Among 15 crystals that contain selenium, we looked for one with an effective hole mass of 0.8 mₑ, within 0.1 mₑ. The effective hole mass was calculated with vdW-DF-cx in SIESTA, candidate by candidate.

Earlier calculations gave the minimum direct gap of each candidate. The table lists them.

| candidate | structure | minimum direct gap (eV) |
|---|---|---|
| GaInSe2 | P6_3mc | 0.344 |
| Mg5Zn3Se7S | R3m | 1.704 |
| WSeS | P-6m2 | 1.047 |
| ZnCd3Te2Se2 | Amm2 | 0.544 |
| Mg2ZnCdSe4 | Cm | 1.504 |
| MoTeSe | P6_3mc | 1.226 |
| InSe | C2/m | 1.034 |
| GeSb2Te3Se | R3m | 0.438 |
| MgZn4Se2S3 | R3m | 1.751 |
| WSeS | Cm | 1.389 |
| Ge4TeSe3 | Pm | 0.674 |
| Mg3Zn4Se4S3 | Imm2 | 1.934 |
| SrIn2Se4 | Cccm | 1.712 |
| GaAsP2Se6 | R3 | 0.772 |
| Se2C | Pnma | 2.362 |

The choice followed earlier results for crystals that contain selenium. In these, the effective hole mass was mostly larger where the minimum direct gap was larger. A first calculation on GeSb2Te3Se gave an effective hole mass of 0.3 mₑ. That was too low. So a crystal with a larger minimum direct gap came next: WSeS (Cm), with 1.389 eV. It gave 0.8 mₑ. This crystal met the target of 0.8 mₑ. The search ended.